**Dependence of the lattice parameter a of CoRh (R-3m) on the pressure and search for a target value**

Runs at different values of the pressure were performed with MACE-MPA-0 in MACE in order to bring the lattice parameter a of CoRh (R-3m) to 2.644 Å, within 0.001 Å. Runs can be carried out at 0, 1.5, 3 and 4.5 GPa and at no other settings.

The first calculation, at 0 GPa, gives 2.655 Å. Because pressure usually shortens the lattice parameters, and the current value is too high, the search was moved to 1.5 GPa. There, 2.650 Å was obtained. The straight line through the two latest values crosses the target at roughly 3.3 GPa. Accordingly, 3 GPa is chosen as the nearest available setting, and 2.645 Å is obtained. This result meets the target within the tolerance. The search was accordingly concluded, three runs having been made in all.